### A search among crystals of space group Immm that contain nitrogen for a chosen Drude plasma energy

The question was which of 12 crystals of space group Immm that contain nitrogen has a Drude plasma energy of 5.3 eV, within 0.1 eV. The Drude plasma energy had to be calculated with PBE in VASP for one candidate at a time. As a starting point, here are the volumes per atom of the candidates from earlier calculations.

```
candidate  volume per atom (Å³)
Hf3CN2                   11.966
Ti3CN2                    9.778
Sc3SN2                   13.595
Zr2HfN3                  11.980
Zr2NbN3                  11.671
Zr3CN2                   12.458
Zr2TiN3                  11.372
ZrTi2N3                  10.522
Zr2InN3                  12.583
ZrIn2N3                  13.526
Sc3S2N                   15.696
Zr3C2N                   12.765
```

Among crystals of space group Immm that contain nitrogen, a larger volume per atom has mostly gone together with a lower Drude plasma energy in earlier results, and this guided the search.

1. The first candidate was Hf3CN2, for which the Drude plasma energy came out as 7.1 eV.
2. Since this exceeds the target, I turned to a crystal with a larger volume per atom, namely Sc3SN2 (13.595 Å³), and obtained 4.7 eV.
3. From a linear estimate through the last two results, a volume per atom of about 13.188 Å³ would be needed. The nearest candidate left was ZrIn2N3, at 13.526 Å³, giving 3.6 eV.
4. Against the rule of thumb, ZrIn2N3 took the value away from the target, which shows that the volume per atom is not all that counts. The search continued from there. As the value was too low, I moved to Zr2HfN3, whose volume per atom of 11.980 Å³ is smaller. It gave 7.9 eV.
5. On a straight line through the two latest results, the target corresponds to a volume per atom of about 12.915 Å³. Among the remaining crystals, Zr3C2N is closest at 12.765 Å³. It gave 5.3 eV.

This crystal is therefore the one sought, found after five runs.